# Selection of a crystal by band gap from crystals that contain indium

We sought, among 15 crystals that contain indium, a crystal with a band gap of 3.69 eV to within 0.10 eV. Candidates were calculated one after another with RPBE using SIESTA 5.4.2. The structures entering these calculations had been optimized with PBEsol.

The following table gives the known mean atomic mass of each candidate.

| candidate | structure | mean atomic mass (u) |
|---|---|---|
| LiLaIn6 | P4/mmm | 104.35 |
| AlIn3N4 | P6_3mc | 53.43 |
| InAg2Sn | P3m1 | 112.32 |
| Al7InN8 | Cmmm | 25.98 |
| Zn2GaInO5 | P6_3/mmc | 43.92 |
| In4AsP2N | R3m | 76.27 |
| ScZn2InO5 | P6_3/mmc | 41.17 |
| MgGaInO4 | R3m | 38.98 |
| GaInN2 | P3m1 | 53.14 |
| GaInSb2 | Pmmn | 107.02 |
| Y2ScAlIn4N8 | P3m1 | 51.32 |
| InAlSb2 | P4/mmm | 96.33 |
| Zn3GaInO6 | R3m | 43.33 |
| In2CS | R-3m | 68.43 |
| Sc3InO6 | Cm | 34.57 |

The choice of candidates was guided by earlier results for crystals that contain indium, in which a higher mean atomic mass mostly goes with a smaller band gap.

1. The calculation for GaInSb2, taken first, gives 0.00 eV.
2. To raise the result, we selected a crystal with a lower mean atomic mass: Al7InN8, at 25.98 u. Its calculation yields 3.76 eV.

This crystal thus satisfies the target of 3.69 eV within the tolerance and is the one sought.